## Which of the films that contain selenium has the required surface energy

We searched 14 films that contain selenium for a surface energy of 0.888 J/m² (tolerance 0.030 J/m²), calculating one candidate after another with PET-OMat-S in UPET. The table gives the mean nearest-neighbour distance of each candidate, taken from earlier calculations.

| candidate | crystal structure | film | mean nearest-neighbour distance (Å) |
|---|---|---|---|
| Pb5Se2S3(11-20) | R-3m | 4.2 Å | 2.7707 |
| FeCo2Se4(001) | C2/m | 16.1 Å | 2.3133 |
| ZnCd3Se2S2(11-20) | R3m | 10.3 Å | 2.5002 |
| Sn5Te4Se(11-20) | R-3m | 6.6 Å | 2.9427 |
| Hf2SeN2(10-11) | P-3m1 | 8.4 Å | 2.2047 |
| Pd4Se(001) | P-42_1c | 5.6 Å | 2.4135 |
| Pb5TeSe4(11-20) | R-3m | 8.7 Å | 2.9141 |
| Zn6TeSe3S2(100) | C2 | 17.9 Å | 2.4013 |
| Cd2TeSe(100) | P4/nmm | 4.2 Å | 2.7142 |
| GeSn2Te2Se(11-20) | P3m1 | 6.5 Å | 2.7483 |
| OsSbSe(010) | P2_1/c | 9.5 Å | 2.4971 |
| Mg3TeSeS(11-20) | P3m1 | 6.4 Å | 2.5154 |
| GeBi2Te2Se2(10-11) | R-3m | 10.7 Å | 2.7881 |
| YbTlSeS(11-20) | R3m | 8.4 Å | 2.7129 |

The choice is guided by earlier results for films that contain selenium: in these, a larger mean nearest-neighbour distance usually comes with a lower surface energy.

1. First up is GeSn2Te2Se(11-20): its surface energy comes out at 0.320 J/m².
2. Below the target, hence a smaller mean nearest-neighbour distance: Pd4Se(001), with 2.4135 Å, gives 0.899 J/m².

So this is the one, and the search is complete after two runs.